Calculations with PBEsol in VASP were used to find the biaxial strain in the (010) plane at which the mean nearest-neighbour distance of SiGeP2 (Cm) is 2.40 Å, within 0.01 Å. Only 0, +1.5, +3 and +4.5 % can be run, and nothing in between.

A first run at 0 % yields 2.34 Å. Current result: too low. Stretching a crystal usually moves its atoms apart, so the correction points one way, and +1.5 % is the next run. It gives 2.36 Å. A straight-line estimate through the last two runs gives about +4.5 %. Running the nearest setting, +4.5 %, yields 2.40 Å. That is within the tolerance of the target, so the search stops here after three runs.